### A target minimum direct gap among crystals that contain zirconium

The search covers 8 crystals that contain zirconium. For each candidate, CP2K calculates the minimum direct gap with LDA. The target is 0.8 eV, with a tolerance of 0.1 eV.

Earlier calculations provide the starting data. The table lists the volume per atom for each candidate.

```
candidate         volume per atom (Å³)
ZrTiGe2O6 (I4mm)                  12.7
ZrPCl (P3m1)                      22.0
ZrSO (P4/nmm)                     13.1
ZrTiPb2O6 (P4mm)                  13.0
ZrSO (P-4m2)                      18.0
ZrSn3S8 (R-3m)                    22.2
ZrTiGe2O6 (P4mm)                  12.5
ZrTiO4 (P2_1/m)                   10.4
```

For crystals that contain zirconium, earlier results show a trend. Where the volume per atom is larger, the minimum direct gap is mostly smaller. The choice of candidates follows this trend.

Candidate one is ZrTiGe2O6 (I4mm). It yields 2.4 eV. The value is too high. ZrPCl is calculated next, because its volume per atom of 22.0 Å³ is larger. The result is 1.8 eV. The result lies above the target. The search moves to a larger volume per atom. The next candidate is ZrSn3S8, with 22.2 Å³. It yields 0.4 eV. The interval for the wanted volume per atom is now bounded by 22.0 Å³ and 22.2 Å³. This interval follows from the results so far and the search rule. No untried candidate lies inside it, so the search ends here. In total, three runs were made. The nearest value came from ZrSn3S8, at 0.4 eV.